# Finding the biaxial strain in the (001) plane at which Si3GeSn2N8 (Pm) reaches a given volume per atom

Search for the biaxial strain in the (001) plane that brings the volume per atom of Si3GeSn2N8 (Pm) to 12.29 Å³, within 0.02 Å³, using PBEsol calculations in VASP. Calculations are limited to the settings -3, -2, -1 and 0 %.

At -1 % the result is 12.46 Å³.

The result is too high, and stretching a crystal usually gives it more volume. Moved to -2 % accordingly, which gives 12.30 Å³. Inside the tolerance, so search finished. Total: two runs.